The aim of this part of the work was to locate the strain along [010] under uniaxial stress for which the volume per atom of ScCo3Rh3P4 (Pm) equals 12.359 Å³ within a tolerance of 0.007 Å³. The calculations were carried out with PBEsol in VASP 6.6.1. Since runs are possible only at -3.6, -2.4, -1.2 and 0 %, the answer is restricted to these values.

The first calculation, at 0 %, gives 12.414 Å³. It is known that stretching a crystal usually gives it more volume. As the current result was too high, this pointed to −2.4 % as the next setting, and the run there gave 12.313 Å³. From a linear estimate through the previous two runs, the target should lie at about −1.3 %. The closest setting that can be used is −1.2 %, and it gives 12.361 Å³. This value lies within the tolerance, so the search was complete after three runs.